The objective was a Fermi velocity of 5.57 ×10⁵ m/s (tolerance 0.03 ×10⁵ m/s) for HgS (rock salt), adjusted through the pressure. Runs were done in GPAW with PBE. Only the settings 0, 2, 4, 6 and 8 GPa were available for runs.

A first calculation at 0 GPa returned 5.08 ×10⁵ m/s.

The search started from an end setting, where the value was found to be too low. This left settings on one side only. 4 GPa followed and yielded 5.41 ×10⁵ m/s.

The last two runs, joined by a straight line, indicated about 5.9 GPa. At 6 GPa, the closest available, the result was 5.56 ×10⁵ m/s.

That value lay within the tolerance, and the search was closed.